# The band gap across crystals of space group C2 and how to hit a target

Which of 13 crystals of space group C2 has a band gap of 1.24 eV, within 0.10 eV? We calculate the band gap for one candidate at a time with LDA in CP2K 2026.2.

For reference, the following table lists the formation energy of each candidate, taken from earlier calculations.

| candidate | formation energy (eV/atom) |
|---|---|
| In5As3P2 | -0.2121 |
| AlGa2In3Sb4P2 | -0.1642 |
| Mg2Ge2AsP3 | -0.2774 |
| Ca3Mg3N4 | -0.9032 |
| Sc3Al2InN6 | -1.6493 |
| Ga2In4Sb3As2P | -0.1686 |
| Sc2GaInN4 | -1.2281 |
| ScInGe2O7 | -2.3881 |
| Cd2Ge2AsP3 | -0.0801 |
| MgZn2CdO4 | -1.7315 |
| Al4N3F3 | -2.2655 |
| ZrTiSi3Ge | -0.5614 |
| Y2ScCu2AgO6 | -2.5602 |

Looking at earlier results for crystals of space group C2, a higher formation energy usually comes with a smaller band gap. The search makes use of this. The search opens with Y2ScCu2AgO6, and its band gap is 2.51 eV. With the result above the target, we try Sc3Al2InN6, whose formation energy of -1.6493 eV/atom is higher. Its result is 1.20 eV. That makes it the crystal the search was after, and it ends after two runs.